For Ba2TaBiO6 (C2/m), the biaxial strain in the (100) plane is varied until the density comes to 8.17 g/cm³, within 0.01 g/cm³. The calculations use PET-OMAD-S in UPET 0.3.1. Calculations are limited to -1.5, -1, -0.5 and 0 %.

The search begins at 0 %, which gives 8.11 g/cm³. Stretching a crystal usually lowers its density. With the value too low, -1 % is the next setting, and it yields 8.22 g/cm³.

The last two results, joined by a straight line, reach the target at about -0.55 %. At -0.5 %, the nearest available setting, the result is 8.17 g/cm³. This is within the tolerance, and the search ends after three runs.